The aim is the strain along [001] under uniaxial stress at which the volume per atom of ZnPt3 (Cu3Au type) comes to 15.171 Å³, within 0.005 Å³. The runs use MACE-MPA-0 in MACE 0.3.16. Calculations are available only at 0, +1, +2 and +3 %.

The search starts at 0 %, which gives 15.139 Å³. So far the result is too low. Because stretching a crystal usually gives it more volume, the search moves to +2 %. The result there is 15.204 Å³. The linear estimate from the last two runs is about +1.0 %. The closest setting available is +1 %, which gives 15.169 Å³. This is within the tolerance, so the search ends.